**Which of the crystals of space group Fm-3m had the wanted formation energy**

To find which of 13 crystals of space group Fm-3m reached a formation energy of −3.5013 eV/atom, within 0.1000 eV/atom, candidates were calculated singly with PET-MAD-S 1.6 in UPET.

Previous calculations supplied the starting point, namely the mean nearest-neighbour distance of each candidate, listed here.

```
candidate   mean nearest-neighbour distance (Å)
Ba3WS6                                     2.69
Rb2PbClF6                                  2.40
Cs2SnI6                                    3.17
LaSc3                                      3.29
Na6I3N                                     2.66
Cs2LaTlCl6                                 3.06
Cs2SnBr6                                   2.90
Cs2SiF6                                    2.03
Cs2SnCl6                                   2.73
YSc6AlN8                                   2.20
K2AgPdF6                                   2.27
RbK2SbCl6                                  2.96
LuYF6                                      2.13
```

Previous calculations on crystals of space group Fm-3m had shown a tendency for the formation energy to be higher when the mean nearest-neighbour distance was larger. That tendency guided which candidate came next.

The calculation for Cs2SnI6, the first candidate, gave −1.2400 eV/atom.

With the result too high, the next pick was Rb2PbClF6, whose mean nearest-neighbour distance was smaller at 2.40 Å. It gave −2.1329 eV/atom.

Since the value was above the target, Cs2SiF6 was tried next, with a smaller mean nearest-neighbour distance of 2.03 Å. The result was −3.4549 eV/atom.

That was close enough to −3.5013 eV/atom, so this crystal was the one the search had been looking for. It took three runs.